## Dependence of the lattice parameter c of LaYO3 (P3m1) on pressure

Calculations with PBEsol, performed in VASP 6.6.1, were used to establish at which pressure the lattice parameter c of LaYO3 (P3m1) came to 5.7849 Å within a tolerance of 0.0100 Å. Only the settings 0, 2.5, 5, 7.5 and 10 GPa were accessible to the calculations.

A first calculation was carried out at 0 GPa and gave 5.9118 Å. The current value was too high, and because pressure usually shortens the lattice parameters, the search turned to the side this implied. At 2.5 GPa the result was 5.8450 Å. A straight line through the last two results reached the target at about 4.7 GPa. The nearest available setting was 5 GPa, which gave 5.7814 Å. As this was within the tolerance, the search stopped at that point.

The runs were made in the order shown in the table below.

```
pressure (GPa)   c (Å)
0               5.9118
2.5             5.8450
5               5.7814
```